We seek the pressure that brings the volume per atom of ZnSnO2 (Pmm2) to 14.08 Å³, within 0.10 Å³, using PBE+D3(BJ) calculations in VASP 6.6.1. Given: calculations can be carried out at 0, 2, 4 and 6 GPa and at no intermediate or further setting.

Run 1 (0 GPa): 16.45 Å³. The value is too high. Given that pressure lowers the volume per atom, the appropriate next setting is 4 GPa. The run with 4 GPa gives 14.59 Å³. The last two runs, joined by a straight line, put the target near 5.1 GPa. Run at 6 GPa, the closest available: 14.05 Å³. The target is 14.08 Å³, and this result is within the tolerance. Total: three runs.